We wish to identify which of 16 crystals of space group C2/c comes within 0.1000 eV/atom of a formation energy of −3.0227 eV/atom. Each candidate is calculated separately in the unnamed plane-wave code with PBEsol. To guide the search we use the mean atomic mass, which is known for each candidate and shown in the following table.

| candidate | mean atomic mass (u) |
|---|---|
| YScSi2O7 | 27.5 |
| Sr3Si2P4 | 49.2 |
| AlInSe2 | 74.9 |
| SrCuPbO3 | 67.7 |
| Mn5C2 | 42.7 |
| ScPS2 | 35.0 |
| KAgSiO3 | 37.2 |
| Sr2ScNbO6 | 40.9 |
| CaMgSi2O6 | 21.7 |
| SrCoGe2O6 | 38.8 |
| AuPt2 | 195.7 |
| AlCo2Cu | 52.1 |
| KSbS2 | 56.2 |
| CoCu3 | 62.4 |
| AgAuPt | 166.6 |
| Ta2O5 | 63.1 |

Earlier results for crystals of space group C2/c show that those with a higher mean atomic mass mostly have a higher formation energy. We use this trend to guide our choice. Our starting candidate is AgAuPt, whose formation energy is found to be 0.0112 eV/atom. This is too high, so we next choose a crystal with a lower mean atomic mass: Sr3Si2P4, whose mean atomic mass is 49.2 u. It gives −0.9039 eV/atom. The result exceeds the target. Following the rule of thumb, we move to a lower mean atomic mass and calculate CaMgSi2O6, whose mean atomic mass is 21.7 u. The result is −3.0078 eV/atom. This crystal meets the target within the tolerance, which concludes the search.